At which biaxial strain in the (10-10) plane does GaInO3 (R32) have a volume per atom of 11.589 Å³, to within 0.030 Å³? Calculations with PBEsol in VASP are used to answer this. We can run the calculations at -1.5, 0, +1.5 and +3 %, and at no other settings.

At 0 %, the first result is 11.215 Å³. At present the value is too low. Physics tells us that stretching a crystal usually gives it more volume, so +1.5 % comes next. Its result is 11.404 Å³. The linear estimate through the last two points is about +3.0 %. At +3 %, the nearest setting available, the result is 11.600 Å³. At +3 %, the result of 11.600 Å³ lies within the tolerance, so the search ends after three runs.